**Selection of films with (110) faces that contain sulfur by ionisation energy**

The search looked for an ionisation energy of 5.644 eV, within 0.090 eV, among 16 films with (110) faces that contain sulfur. Each candidate was calculated in turn in GPAW at the PBE level. The band gap of each candidate, known from earlier calculations, was as follows.

```
candidate	crystal structure	film	band gap (eV)
SiS2(110)	I-42d	9.5 Å	2.44
HfPtSe2S2(110)	Imm2	5.3 Å	0.27
Pb5TeS4(110)	C2/m	8.2 Å	1.13
NaS2(110)	I-42d	6.9 Å	1.97
Pb2TeS(110)	P4/mmm	12.6 Å	0.66
CuInS2(110)	I-42d	5.9 Å	0.92
AgGaS2(110)	I-42d	4.1 Å	2.43
Zn2TeS(110)	–	9 Å, S at the surface	1.09
Si4SO7(110)	–	12 Å, S at the surface	3.39
ZnS(110)	zinc blende	5.8 Å	2.42
HfReTe2S2(110)	Imm2	10.5 Å	0.18
CdS(110)	zinc blende	6.3 Å	1.74
BeS(110)	zinc blende	15.5 Å	2.79
Si5Te2S8(110)	–	10 Å, Te at the surface	1.64
AgPS3(110)	C2/m	22.6 Å	1.38
Hg3TeS2(110)	–	7 Å, S at the surface	0.38
```

The choice of candidates followed earlier results for films with (110) faces that contain sulfur, in which a larger band gap mostly came with a higher ionisation energy.

For the first candidate, Si4SO7(110), the result was 6.776 eV. A candidate with a smaller band gap was needed because the result was too high. CdS(110), with 1.74 eV, gave 5.893 eV. Drawing a straight line through the previous two results pointed to a band gap of about 1.27 eV. Among those left, AgPS3(110) (1.38 eV) was closest. Its result was 5.676 eV. As this crystal met the target of 5.644 eV, it was taken as the result of the search.